The aim was to identify which of 11 crystals of space group R3m had a minimum direct gap of 2.419 eV within 0.100 eV. Candidates were calculated one after the other with PBEsol+SOC in GPAW. The geometries were taken from an earlier relaxation with PBEsol. For all candidates, the mean atomic mass was available beforehand and is listed below.

| candidate | mean atomic mass (u) |
|---|---|
| Li3VTe3S | 60.83 |
| GaAlP2 | 39.66 |
| KNbO3 | 36.00 |
| BaTiO3 | 46.64 |
| GeS | 52.34 |
| ZrSiC2 | 35.83 |
| LiNbO3 | 29.57 |
| NaNbO3 | 32.78 |
| Li3SbTe3S | 69.68 |
| GaAlN2 | 31.18 |
| Li3NbTe3S | 66.07 |

Among crystals of space group R3m, a higher mean atomic mass had mostly gone with a smaller minimum direct gap in earlier results, and this was used to select the next candidate.

The calculation for Li3VTe3S, the first candidate, yielded 1.135 eV.

To raise the result, we selected BaTiO3, whose mean atomic mass of 46.64 u was lower, and obtained 2.478 eV.

The result met the target of 2.419 eV within the tolerance, and this crystal was taken as the one sought.